A wanted estimated Vickers hardness among crystals of space group P3m1: work so far

My aim is a crystal among 17 crystals of space group P3m1 with an estimated Vickers hardness of 5.00 GPa, give or take 0.40 GPa. I run MACE-MPA-0 calculations in MACE for one candidate after another. Before choosing, I collected the mean nearest-neighbour distance of each candidate from earlier calculations, as shown in the following table.

```
candidate,mean nearest-neighbour distance (Å)
Al2Ga3InN6,1.9472
Si5SnC6,1.9094
Ge11Sn,2.4870
AlIn2As2P,2.5349
GaAlP2,2.3845
B2PN,1.7006
Al6As3P2N,2.2982
Si5GeSnC5,1.9580
Ga4In4As5P3,2.5059
Al2SbAs,2.5279
AlGa5As5P,2.4583
AlBSbP,2.2071
GeSn2C,2.3370
Ga3As2P,2.4322
Al3SbAsP,2.4566
AlGa2Sb2As,2.5777
In3SbP2,2.6174
```

For crystals of space group P3m1, the estimated Vickers hardness is mostly lower where the mean nearest-neighbour distance is larger, according to earlier results. This guided my choice.

The first candidate is Ga3As2P, with an estimated Vickers hardness of 5.77 GPa.

Since the result is too high, I moved to AlGa5As5P, whose mean nearest-neighbour distance is larger at 2.4583 Å. The result is 5.24 GPa.

This is the crystal I was looking for, so the search ends after two runs.